On locating a prescribed bulk modulus among crystals that contain mercury

One of 11 crystals that contain mercury with a bulk modulus of 46.55 GPa, within a tolerance of 1.00 GPa, is sought. The candidates are calculated in turn with PET-OMat-S, using UPET. The mean nearest-neighbour distance of each candidate is known from earlier calculations and is listed in the table below.

```json
[
  {"candidate": "Zn5Hg3Te8 (P3m1)", "mean nearest-neighbour distance (Å)": 2.713},
  {"candidate": "Cd2HgSeS2 (P3m1)", "mean nearest-neighbour distance (Å)": 2.596},
  {"candidate": "HgTe (P3_221)", "mean nearest-neighbour distance (Å)": 2.737},
  {"candidate": "Mn4Hg2SeS5 (P3m1)", "mean nearest-neighbour distance (Å)": 2.479},
  {"candidate": "Hg5Te4Se (R3m)", "mean nearest-neighbour distance (Å)": 2.832},
  {"candidate": "CdHgTeS (P3m1)", "mean nearest-neighbour distance (Å)": 2.654},
  {"candidate": "Zn5HgTe5S (Cm)", "mean nearest-neighbour distance (Å)": 2.605},
  {"candidate": "NaHgSb (P4/nmm)", "mean nearest-neighbour distance (Å)": 3.093},
  {"candidate": "Zn5HgSe2S4 (P3m1)", "mean nearest-neighbour distance (Å)": 2.390},
  {"candidate": "Mn2CdHgS4 (P3m1)", "mean nearest-neighbour distance (Å)": 2.476},
  {"candidate": "Ni4Hg3Sn3 (P2/m)", "mean nearest-neighbour distance (Å)": 2.644}
]
```

In earlier results for crystals that contain mercury, the bulk modulus mostly falls as the mean nearest-neighbour distance rises, a larger mean nearest-neighbour distance going with a lower bulk modulus. This trend guides the selection.

1. The search begins with Mn4Hg2SeS5, and its bulk modulus is found to be 54.59 GPa.
2. A crystal with a larger mean nearest-neighbour distance is needed because the last value is too high. The choice falls on Zn5HgTe5S (mean nearest-neighbour distance 2.605 Å), which gives 42.83 GPa.
3. A linear estimate from the last two results puts the target at a mean nearest-neighbour distance of about 2.565 Å. The closest remaining candidate is Cd2HgSeS2 (2.596 Å), for which 48.69 GPa is obtained.

After three runs, the search was ended without a match. On the basis of the results obtained and the rule that guided the search, the wanted crystal would be expected to have a mean nearest-neighbour distance between 2.596 Å and 2.605 Å, but none of the untried candidates falls in that interval. The closest result was obtained for Cd2HgSeS2, with 48.69 GPa.